Among 11 crystals of space group P-4m2, the aim was to find one with a maximum zone-centre phonon frequency without LO shift of 351.14 cm⁻¹, within 20.00 cm⁻¹. Each candidate was calculated separately with PET-MAD-S 1.6 in UPET 0.3.1. From earlier calculations, the volume per atom of every candidate was already known. These values are listed below.

| candidate | volume per atom (Å³) |
|---|---|
| Cu2PF | 13.89 |
| Na2MgZnAs2 | 21.19 |
| TiVC2 | 12.28 |
| KCuPbN2 | 19.33 |
| CsYCdN2 | 24.94 |
| AlIn5As6 | 27.41 |
| Cu2NF | 11.47 |
| Si3Ge4Sn | 23.08 |
| GaBP2 | 15.58 |
| Cu2AsF | 15.23 |
| InBN2 | 9.95 |

For crystals of space group P-4m2, earlier results had shown that a larger volume per atom mostly went with a lower maximum zone-centre phonon frequency without LO shift. The next candidate was chosen with this in mind.

First, GaBP2 was calculated, giving a maximum zone-centre phonon frequency without LO shift of 687.43 cm⁻¹. Since the result was above the target, I moved to a larger volume per atom and took CsYCdN2 (24.94 Å³). This gave 409.00 cm⁻¹. A linear estimate from the last two results placed the target at a volume per atom of about 26.89 Å³. The nearest candidate left was AlIn5As6 (27.41 Å³), which gave 350.37 cm⁻¹. This crystal was therefore the one sought, found after three runs.